**Determination of the biaxial strain in the (10-10) plane at which GaCuS2 (P3m1) attains a target density**

It was to be determined at which biaxial strain in the (10-10) plane the density of GaCuS2 (P3m1) comes to 4.203 g/cm³ within 0.009 g/cm³. Calculations were performed with the unnamed plane-wave code at the PBE level. For this search, computations are limited to the settings -2, -1, 0, +1 and +2 %.

A first calculation was made at +2 %, yielding 4.112 g/cm³.
So far the result is too low. It is known that stretching a crystal usually lowers its density. Accordingly, +1 % is chosen as the next setting, and 4.161 g/cm³ is obtained.
According to a straight line through the last two runs, the target lies at about +0.1 %. The closest setting available, 0 %, gave 4.209 g/cm³.
This lies within the tolerance, and the search is ended.

The runs are summarized below in chronological order.

```
strain (%)  density (g/cm³)
2                     4.112
1                     4.161
0                     4.209
```